**Band gap as the selection criterion among films with (11-20) faces**

Which of 15 films with (11-20) faces has a band gap of 2.98 eV, within 0.10 eV? To answer this, AM05 calculations in SIESTA 5.4.2 were run for one candidate at a time.

Earlier calculations had already given the mean nearest-neighbour distance for every candidate. These values are shown in the table.

| candidate | crystal structure | film | mean nearest-neighbour distance (Å) |
|---|---|---|---|
| Cd3Hg3Te2Se4(11-20) | – | 7 Å, Se at the surface | 2.7121 |
| RbLi4La(11-20) | P6/mmm | 7.8 Å | 3.2039 |
| ZnHgS2(11-20) | R3m | 5.9 Å | 2.3536 |
| NaBiSeS(11-20) | R3m | 8.2 Å | 2.6879 |
| Hg2TeS(11-20) | R3m | 4.4 Å | 2.5617 |
| SrAlGa(11-20) | – | 11 Å, Al at the surface | 2.8314 |
| Mg2PtSn(11-20) | P6_3/mmc | 11.5 Å | 2.6948 |
| CdHgTeSe(11-20) | R3m | 4.5 Å | 2.6473 |
| SbAs(11-20) | R3m | 10.1 Å | 2.6538 |
| TiHgN2(11-20) | P3m1 | 5.1 Å | 1.9055 |
| Cd2Si2AsP3(11-20) | – | 8 Å, As at the surface | 2.3112 |
| AlN(11-20) | wurtzite | 6.3 Å | 1.8325 |
| Sr5Al3Ga5Cd2(11-20) | – | 11 Å, Cd at the surface | 2.8327 |
| ZnCd2SeS2(11-20) | P3m1 | 4.1 Å | 2.3928 |
| HgCdTe2(11-20) | P3m1 | 6.9 Å | 2.7839 |

Among films with (11-20) faces, a larger mean nearest-neighbour distance had mostly gone with a smaller band gap in earlier results. The search used this as a guide, within films with (11-20) faces only. The first calculation, for CdHgTeSe(11-20), returned 1.80 eV. Below target, so the search moved to a smaller mean nearest-neighbour distance: Cd2Si2AsP3(11-20) (2.3112 Å) gave 0.48 eV. The rule of thumb failed for Cd2Si2AsP3(11-20), whose result lay further from the target. The mean nearest-neighbour distance was therefore not the whole story, and the search proceeded. Since the value fell short of the target, AlN(11-20) was chosen for its smaller mean nearest-neighbour distance of 1.8325 Å. Its result was 2.94 eV. The match was found here, after three runs.